At which biaxial strain in the (001) plane does HfO2 (P4_2/nmc) have a volume per atom of 10.46 Å³? We accept a deviation of 0.03 Å³. The calculations use PET-MAD-S 1.6+D3(BJ) in UPET 0.3.1. Only the settings -3.6, -2.4, -1.2 and 0 % can be used for the runs.

Run 1 is at 0 %. We get 11.02 Å³. So far the result is too high. We use a known fact here: stretching a crystal usually gives it more volume. This points to -1.2 %, which gives 10.82 Å³. A straight line through the last two runs reaches the target at about -3.4 %. The nearest available setting is -3.6 %. It gives 10.44 Å³. This is close enough to 10.46 Å³. We stop after three runs.